Which of 13 crystals of three elements has a Fermi velocity of 4.05 ×10⁵ m/s, within 0.20 ×10⁵ m/s? The Fermi velocity is calculated with PBEsol in VASP, one candidate at a time. Earlier calculations provide the mean nearest-neighbour distance of all candidates. They are listed here.

```json
[
  {"candidate": "Ni2PCl", "structure": "P3m1", "mean nearest-neighbour distance (Å)": 2.1463},
  {"candidate": "CuHgO2", "structure": "P3m1", "mean nearest-neighbour distance (Å)": 1.9898},
  {"candidate": "Mo2SiC", "structure": "R-3m", "mean nearest-neighbour distance (Å)": 2.2469},
  {"candidate": "CoNi2Pd", "structure": "F-43m", "mean nearest-neighbour distance (Å)": 2.4781},
  {"candidate": "In2CuRh", "structure": "P4/mmm", "mean nearest-neighbour distance (Å)": 2.7685},
  {"candidate": "Ti2SiO", "structure": "Cmmm", "mean nearest-neighbour distance (Å)": 2.1377},
  {"candidate": "HfVMo2", "structure": "P2/m", "mean nearest-neighbour distance (Å)": 2.6578},
  {"candidate": "AlCoRu", "structure": "half-Heusler", "mean nearest-neighbour distance (Å)": 2.4474},
  {"candidate": "ZrNbSi2", "structure": "R-3m", "mean nearest-neighbour distance (Å)": 2.5852},
  {"candidate": "In2SbN", "structure": "P4/mmm", "mean nearest-neighbour distance (Å)": 2.7409},
  {"candidate": "Ni2BiBr", "structure": "P-4m2", "mean nearest-neighbour distance (Å)": 2.4343},
  {"candidate": "AlCu2Sn", "structure": "P-6m2", "mean nearest-neighbour distance (Å)": 2.4839},
  {"candidate": "Hf2NiCu", "structure": "Amm2", "mean nearest-neighbour distance (Å)": 2.6111}
]
```

Among crystals of three elements, a larger mean nearest-neighbour distance has mostly gone with a higher Fermi velocity in earlier results. The search uses this to pick the next candidate. First, In2SbN is calculated: 5.34 ×10⁵ m/s. With the value too high, the next candidate is Hf2NiCu, with a smaller mean nearest-neighbour distance (2.6111 Å). It yields 2.20 ×10⁵ m/s. A straight line through the last two points suggests a mean nearest-neighbour distance of about 2.6876 Å, so HfVMo2, with 2.6578 Å, is next. It gives 3.91 ×10⁵ m/s. The search ends with this crystal, which meets the target of 4.05 ×10⁵ m/s after three runs.